**The pressure at which TaSiSnC (Pmm2) attains a specified volume per atom**

This brief records a search for the pressure that brings the volume per atom of TaSiSnC (Pmm2) to 16.44 Å³, to within 0.10 Å³, using PET-OMat-S as implemented in UPET. The runs were restricted to 0, 5, 10 and 20 GPa, and no other settings can be evaluated.

The search begins at 20 GPa, which gives 15.03 Å³. At this stage the result is too low. It is known that pressure lowers the volume per atom. The search therefore moves to 10 GPa, where the value is 15.90 Å³. On a linear estimate from the last two runs, about 3.8 GPa is required. The run at 5 GPa, closest to this, gives 16.45 Å³. The value is sufficiently close to the target of 16.44 Å³, and the search is complete after three runs.

For reference, every run from the preceding account is given below in the sequence in which it was made.

```
pressure (GPa)  volume per atom (Å³)
20                             15.03
10                             15.90
5                              16.45
```